## Determination of the strain along [1-100] under uniaxial stress at which GeTe (R3m) attains a given volume per atom

At what strain along [1-100] under uniaxial stress does the volume per atom of GeTe (R3m) come to 27.84 Å³? A result within 0.01 Å³ is accepted, and each run is made with r2SCAN in VASP. It is assumed that runs are possible at -3, -2, -1 and 0 % and at no other settings.

At -2 %, the calculation yields 27.77 Å³. The next setting is fixed by the observation that stretching a crystal usually gives it more volume. As the present value is too low, the run is made at 0 %. It gives 27.91 Å³. From a linear estimate based on the last two results, the target should be reached near -1.0 %. The run is therefore made at -1 %, the closest setting available, and 27.84 Å³ is obtained. The required value, 27.84 Å³, is reproduced within the tolerance, and the search is concluded.